Goal: find the biaxial strain in the (0001) plane at which the mean nearest-neighbour distance of Zn2GeSnO6 (R3) reaches 1.962 Å, within 0.001 Å. Calculations with r2SCAN in the unnamed code are used to answer this. We can run at 0, +1, +2 and +3 %, with nothing in between.

A first run is made at +2 % and gives 1.953 Å.

With the value too low and the fact that stretching a crystal usually moves its atoms apart, +3 % is the next setting to run. It yields 1.962 Å. Close enough to 1.962 Å. Done after two runs.